This section looks for a density of states near the Fermi level of 1.06 states/eV per atom among 12 crystals that contain tantalum, with a tolerance of 0.03 states/eV per atom. Calculations use rev-vdW-DF2 in VASP and are done one by one. Earlier calculations provide the mean nearest-neighbour distance for all candidates. They are listed here.

```
candidate   structure  mean nearest-neighbour distance (Å)
TaMoTe4         P-6m2                               2.7679
Ta3Mo            P2/m                               2.7862
TaSi2C3          Imm2                               1.8219
Hf2TaTe3S3         Cm                               2.6196
TaGa2Ni        I4/mmm                               2.6964
Ta2GaC            R3m                               2.3349
YTaSe4          P-6m2                               2.7333
TaSnTe2S2       P-6m2                               2.7315
TiTaTe2Se2      P-6m2                               2.6954
TaWTe2Se2        P3m1                               2.6444
TaFeS4          P-6m2                               2.3760
ZrTaSe2S2          Pm                               2.5372
```

Earlier results for crystals that contain tantalum show that those with a larger mean nearest-neighbour distance mostly have a higher density of states near the Fermi level. This guides the choice.

The first candidate is Ta2GaC. Its density of states near the Fermi level comes out at 0.35 states/eV per atom. The result falls short of the target. We move to Ta3Mo, with a larger mean nearest-neighbour distance of 2.7862 Å, and get 1.07 states/eV per atom. That is within the tolerance, so this crystal is the one sought. The search took two runs.